We wanted to find the strain along [0001] under uniaxial stress at which AlN (wurtzite) had a uniaxial stress of 6.72 GPa, give or take 0.60 GPa. For that we ran PET-OMat-S in UPET. Only the settings -2, -1, +1 and +2 % are admissible for the calculations.

Our first try was at +1 %, which came out at 3.31 GPa. At this point the value was too low. We knew that more stretching needs more tensile stress, so we moved to +2 %, which gave 6.66 GPa. So we had hit the target within the tolerance and stopped.